A minimum direct gap of 5.37 eV, to within 0.20 eV, is the aim of a search among 11 crystals that contain barium. Candidates are calculated one at a time with HSE06@PBE in GPAW 26.7.0. Relaxation of the structures had been carried out beforehand with PBE.

Each candidate is listed below with its mean atomic mass, known in advance.

```
candidate    structure  mean atomic mass (u)
BaSrZr2O6         Cmmm                  50.3
BaSnS3        P6_3/mmc                  70.4
BaHgO2            R-3m                  92.5
Cs2Ba2I3Cl3       Pmmm                 102.8
BaCdSO             R3m                  74.4
BaMgF4          P4/mmm                  39.6
BaZrAl2O6        I-42m                  37.9
BaZnSe2           P3m1                  90.2
BaSrCl2F2         Imma                  55.6
BaSrHf2O6         Amm2                  67.8
Ba3AlAs3          Cmce                  94.8
```

It is known from earlier results for crystals that contain barium that the minimum direct gap is mostly smaller when the mean atomic mass is higher. The search is directed accordingly.

As the first candidate, BaCdSO is calculated, and its minimum direct gap comes out as 2.68 eV. Too low a value is obtained, so the search moves to a lower mean atomic mass. For BaSrZr2O6, with 50.3 u, the result is 5.27 eV. The target value of 5.37 eV is reached with this crystal, after two runs in total.